Among 16 crystals of space group P3_121, we look for one whose band gap is 3.50 eV, give or take 0.20 eV, using r2SCAN in GPAW 26.7.0 to calculate one candidate after another.

The table shows the formation energy for every candidate, taken from earlier calculations.

```
candidate	formation energy (eV/atom)
B2O3	-2.54
B2Se3	-0.04
InSbO4	-1.38
ZrO2	-3.38
AlAsO4	-2.12
B2S3	-0.39
SnO2	-1.47
CdTe	-0.47
InPO4	-2.10
TiO2	-3.16
CdF2	-2.28
AlSbO4	-2.07
HfO2	-3.37
InNO4	-0.62
SiSe2	-0.38
BeF2	-3.45
```

A pattern from earlier results for crystals of space group P3_121 helps here: those whose formation energy is higher mostly have a band gap that is smaller.

The first candidate is InSbO4, with a band gap of 2.37 eV. The value falls short, which calls for a lower formation energy. Next comes AlSbO4, with -2.07 eV/atom, and it yields 3.52 eV. The value lies within the tolerance, which makes this crystal the answer to the search.